Screening crystals of space group P4/mmm by volume per atom

Which of 10 crystals of space group P4/mmm has a volume per atom of 30.18 Å³, within 0.70 Å³? The volume per atom is calculated with PBE+D3(BJ) in CP2K 2026.2, one candidate at a time. Below, the known mean atomic mass of each candidate is listed:

| candidate | mean atomic mass (u) |
|---|---|
| CuPbPF | 80.2 |
| K6IBrO2 | 47.3 |
| Rb2ClF | 56.3 |
| K2ClF | 33.2 |
| NaLaBiI | 124.4 |
| Li2ClF | 17.1 |
| Cu2AgN | 62.2 |
| LiGaO2 | 27.2 |
| Ag6BrClO2 | 79.5 |
| Na2ClF | 25.1 |

In earlier results for crystals of space group P4/mmm, crystals with a higher mean atomic mass mostly show a larger volume per atom. That is the rule used here to select candidates.

We start with K2ClF. Its volume per atom comes out as 26.28 Å³.

Since the result is too low, we pick a crystal with a higher mean atomic mass, namely K6IBrO2 (47.3 u), and get 28.62 Å³.

A straight line through the last two results puts the target at a mean atomic mass of about 56.7 u. Among the candidates left, Rb2ClF comes nearest (56.3 u), and it gives 31.15 Å³.

After three runs, the search stops without a match. The results so far and the rule behind the search say that the wanted crystal should have a mean atomic mass between 47.3 u and 56.3 u. None of the untried candidates falls in that range. The closest result was that of Rb2ClF, with 31.15 Å³.